## Identifying a crystal with a set heat capacity at 300 K among crystals of three elements

Using VASP with PBEsol, heat capacity at 300 K is calculated candidate by candidate to find which of 9 crystals of three elements reaches 16.2 J/(K·mol of atoms) within 0.4 J/(K·mol of atoms). The mean atomic mass of each candidate is already known and listed below.

| candidate | mean atomic mass (u) |
|---|---|
| TiInAg2 (Heusler) | 94.61 |
| AlB2As3 (I-4m2) | 45.56 |
| Zn3BeTe4 (P-43m) | 89.44 |
| ScIn3N4 (Pm-3m) | 55.68 |
| Lu2ZrB6 (R-3m) | 56.22 |
| Na2CdPb (F-43m) | 91.40 |
| InB3N4 (P-43m) | 25.41 |
| Be4Te3S (P-43m) | 56.36 |
| LuMg3Sc2 (P-3m1) | 56.30 |

Among crystals of three elements, a higher mean atomic mass has mostly gone with a higher heat capacity at 300 K in earlier results. The choice of candidates follows this trend.

For Be4Te3S, the first candidate, the calculated heat capacity at 300 K is 20.3 J/(K·mol of atoms).

Since the value is too high, InB3N4 is tried next, having a lower mean atomic mass of 25.41 u. It yields 13.8 J/(K·mol of atoms).

Since the value is too low, AlB2As3 is tried next, having a higher mean atomic mass of 45.56 u. It yields 19.5 J/(K·mol of atoms).

Combining the completed calculations with the search criterion places the mean atomic mass of the sought crystal between 25.41 u and 45.56 u. None of the untested candidates lies within this window. Among the crystals computed so far, InB3N4 came closest, with 13.8 J/(K·mol of atoms).